Among 11 crystals that contain germanium, which has a formation energy of −0.33 eV/atom? We accept a deviation of 0.08 eV/atom. The formation energy comes from PBE calculations in VASP 6.6.1, one candidate at a time.

Each candidate's volume per atom, taken from earlier calculations:

```
candidate,volume per atom (Å³)
VGe2Sn (Pmm2),23.6
SiGeSnO6 (Cc),13.2
HoNi8Ge3 (C2/c),12.9
Ga4Ni5Ge (Cmcm),13.2
TiCoSi3Ge (C2),13.6
YMn6SiGe2Sn3 (P-6m2),15.9
Co8GeP5 (Cmcm),11.5
HfNiGe5 (P4/mmm),17.7
Au4GePbP4 (Amm2),20.9
ErFePtGe2 (P2_1/m),17.4
TiGeO3 (cubic perovskite),11.7
```

Among crystals that contain germanium, those with a larger volume per atom mostly have a higher formation energy, according to earlier results. The search follows this. The first candidate is Co8GeP5. Its formation energy comes out as −0.42 eV/atom. That is too low. So we take a crystal with a larger volume per atom: HoNi8Ge3, at 12.9 Å³. It gives −0.40 eV/atom. The target was −0.33 eV/atom, and this crystal meets it. We stop after two runs.